Finding the right share of Se replaced by S for a chosen band gap in PtSe2 (single layer)

At which share of Se replaced by S does the band gap of PtSe2 (single layer) reach 1.34 eV, to within 0.02 eV? Calculations with GFN1-xTB in tblite can answer that. The calculations can only be run at a fixed set of settings: 0, 33.3, 66.7, 83.3 and 100 %.

A first calculation is made at 33.3 %. It returns 1.17 eV.

This lies below the target. A second run at 66.7 % is needed to find the direction, and it gives 1.35 eV.

This lands close enough to the target of 1.34 eV, and the search stops there.